## Finding the right biaxial strain in the (100) plane for a target strain normal to the plane of ReMoO5 (Cc)

Using MACE-MPA-0 in MACE, we search for the biaxial strain in the (100) plane that gives ReMoO5 (Cc) a strain normal to the plane of -0.6 %, within a tolerance of 0.1 %. Calculations can be done at -2, -1, +1 and +2 % and at no other settings.

A first run at -1 % comes out at 0.6 %.

So far the result is too high. We know that a crystal that is stretched in a plane usually gets thinner across it. That points us to +1 %, and this run gives -0.6 %. That is within the tolerance, so the search ends here after two runs.